For KYS2 (R-3m), the pressure giving a band gap of 2.36 eV within 0.01 eV is sought through PBE calculations in GPAW. Within this study, simulations are restricted to 0, 1, 2 and 3 GPa.

A first calculation at 1 GPa returns 2.32 eV.
This is too low, and one run does not indicate the direction, so a second run at 2 GPa follows. It gives 2.28 eV.
Following a straight line through the latest pair of runs points to roughly 0.0 GPa. The calculation at 0 GPa returns 2.36 eV.
This lies within the tolerance of the target, so the search ends after three runs.